This search looks for the biaxial strain in the (10-10) plane at which ZnHgTeSe (R3m) has a density of 6.99 g/cm³, within 0.01 g/cm³. Each run uses PBEsol in VASP 6.6.1. Runs are available only at -3, -2, -1 and 0 %.

Run one is at 0 % and gives 6.92 g/cm³. So far the result is too low. Because stretching a crystal usually lowers its density, the search moved to -2 %. That run gave 7.05 g/cm³. The last two runs, joined by a straight line, point to about -1.1 %. The next run is at -1 %, the nearest setting. It gives 6.98 g/cm³. This is within the tolerance of the target, so the search stops.